## Searching crystals that contain hydrogen for a given Debye temperature

The goal: among 12 crystals that contain hydrogen, find a Debye temperature of 601.7 K. Within 10.0 K is fine. The Debye temperature comes from PBE, run in CP2K, candidate by candidate. Each candidate has a known mean nearest-neighbour distance from earlier calculations. They are listed below.

```
candidate         structure  mean nearest-neighbour distance (Å)
SrScGeH               P-6m2                               2.4876
SrCaH4               P4/mmm                               2.4322
ScH2               fluorite                               2.0620
SrH2               fluorite                               2.5458
LaHS                 P4/nmm                               2.6547
BaLiH3     cubic perovskite                               2.1822
LuH2               fluorite                               2.1705
LaH2               fluorite                               2.4495
SrCaH4               P4/nmm                               2.4446
CaH2               fluorite                               2.3265
LiSrH3     cubic perovskite                               2.0707
Sr2AsH               P4/mmm                               2.7423
```

In crystals that contain hydrogen, earlier results link the two the other way round. A larger mean nearest-neighbour distance mostly means a lower Debye temperature. We let that steer the choice.

Let's begin with LaHS. We get 356.0 K. The value is too low, so we move to a smaller mean nearest-neighbour distance. We take CaH2 (2.3265 Å) and get 595.9 K. Good. This is the crystal we wanted.